The minimum direct gap of GePbB2O6 (R-3) depends on the biaxial strain in the (0001) plane. We look for the setting that gives 3.5 eV, within 0.1 eV. Each run uses PBE in CP2K. Our data set gives results at -3, -1.5, 0, +1.5 and +3 % only.

At 0 % the calculation gives 4.0 eV. This is above the target. We do not yet know the direction, so a second run at -3 % follows. It yields 4.3 eV.

The last step goes the wrong way. We turn to +1.5 %, on the other side. It gives 3.7 eV. The last two runs give a linear estimate of about +3.0 %. We choose +3 %, the closest setting, and find 3.5 eV. This is close enough. We end the search here.